We had 8 crystals of space group Cmmm that contain bromine and wanted one with a minimum direct gap of 2.44 eV, give or take 0.10 eV. Each candidate took its own PBE calculation in Quantum ESPRESSO, one after the other. From earlier calculations we already had the formation energy of each candidate, listed below.

| candidate | formation energy (eV/atom) |
|---|---|
| In4Br3Cl | −0.7338 |
| Cs4Br3Cl | −1.8762 |
| CuBiBr4 | −0.6162 |
| MgZnBr4 | −1.1832 |
| Ba2Br2O | −2.3450 |
| Tl4Br3Cl | −0.9326 |
| KScBr4 | −1.8045 |
| K4Br3Cl | −1.8033 |

Earlier work on crystals of space group Cmmm that contain bromine had shown that a higher formation energy mostly meant a smaller minimum direct gap, so we chose accordingly. The first candidate was Cs4Br3Cl, and its minimum direct gap came out as 4.36 eV. To bring the value down, the next pick had a higher formation energy. It was Tl4Br3Cl, whose formation energy was −0.9326 eV/atom, and the result was 2.02 eV. Going by a straight line through the two latest results, we wanted a formation energy near −1.1020 eV/atom. That pointed to MgZnBr4, with −1.1832 eV/atom, which gave 2.14 eV. A straight line through the last two results put the target at a formation energy of about −1.8097 eV/atom. Of the crystals left, KScBr4 came nearest, with −1.8045 eV/atom, and it gave 2.42 eV. That matched the target of 2.44 eV, and the search ended after four runs.